Search for the pressure that gives AlBN2 (P3m1) a target volume per atom

The question is at which pressure the volume per atom of AlBN2 (P3m1) reaches 7.767 Å³, within 0.020 Å³. Calculations with PBEsol in VASP answer it. The set of accessible settings is limited to 0, 4, 8 and 16 GPa.

The search starts at 0 GPa. The result is 8.211 Å³. The last result was too high. It follows from physics that pressure lowers the volume per atom. The search accordingly proceeds to 4 GPa. The run gives 8.085 Å³. A linear estimate from the last two runs gives about 14.1 GPa. The closest setting available is 16 GPa. The run there gives 7.755 Å³. This lies within the tolerance. The search ends after three runs.